Locating a prescribed density among crystals of space group P3m1

Which of 11 crystals of space group P3m1 has a density of 2.60 g/cm³, to within 0.09 g/cm³? To answer this, candidates are calculated one after another with WC, using SIESTA. The known values of mean atomic mass for the candidates are collected in the table below.

| candidate | mean atomic mass (u) |
|---|---|
| Si2Ge2SnC | 55 |
| Cd3HgTe2S2 | 107 |
| Zn2TeS | 73 |
| MnHgSeS | 92 |
| MgCd3Sn2O6 | 58 |
| Al2Ga3InSb6 | 92 |
| MgZn2CdS4 | 49 |
| HgPbS2 | 118 |
| In3Sb2As | 110 |
| Si11Ge | 32 |
| ScGaO3 | 33 |

Within crystals of space group P3m1, earlier results suggest that the density is mostly higher where the mean atomic mass is higher. The candidates are chosen with this in mind.

The first candidate is Al2Ga3InSb6, whose density comes out as 5.06 g/cm³. Since the value exceeds the target, the next candidate was chosen with a lower mean atomic mass. This is Si11Ge, at 32 u, and the result was 2.56 g/cm³. This identifies the crystal sought, and no further candidates need to be examined.